The task is to pick out, from 10 crystals that contain oxygen, a crystal whose bulk modulus is 132 GPa within 3 GPa. Each candidate is calculated in turn with MACE-MPA-0, using MACE 0.3.16. Here is the formation energy of each candidate, as known from earlier calculations:

| candidate | formation energy (eV/atom) |
|---|---|
| HfAl2SnO6 (R3) | −2.74 |
| Na2TaNbO6 (P4/m) | −2.69 |
| Hf2In2O7 (C2/m) | −2.68 |
| Li2PbO2 (C2/c) | −1.53 |
| MgPbO3 (cubic perovskite) | −0.95 |
| HfCdCu2O4 (C2/m) | −1.83 |
| ScNbO4 (C2/c) | −3.14 |
| LaCd2SbO6 (R-3) | −1.97 |
| Zr2HfSiO8 (R-3m) | −3.08 |
| Li4SnO4 (P-1) | −1.94 |

What helps here is that, for crystals that contain oxygen, earlier results show a higher formation energy mostly going with a lower bulk modulus. I picked candidates on that basis. I started with MgPbO3, which gave 127 GPa. Too low, so the search moved to a lower formation energy. The next candidate, Li2PbO2 with −1.53 eV/atom, gave 41 GPa. With Li2PbO2, the result went the wrong way, which shows that the formation energy doesn't decide everything. I continued the search. Since the result is below the target, I moved to a lower formation energy and took Na2TaNbO6 (−2.69 eV/atom), which gave 132 GPa. That matches the target of 132 GPa within the tolerance, so this is the crystal I was looking for. It took three runs to find it.